The question addressed here is at which thickness of a film with (110) faces the maximum atomic spin moment of TiCo (CsCl type) reaches 0.82 μB, within 0.02 μB, and it is answered by PBE calculations in GPAW 26.7.0. Calculations are available only at 6.3, 8.4, 10.5 and 12.7 Å, so the answer can be given only in terms of these settings.

Starting at 6.3 Å, the first run returns 0.48 μB.

With the first run at one end of the range producing a value that was too low, only settings lying on one side were left to examine. Of these, 10.5 Å came next, and the result was 0.81 μB.

This falls within the tolerance around the target of 0.82 μB, so the search closes after two runs.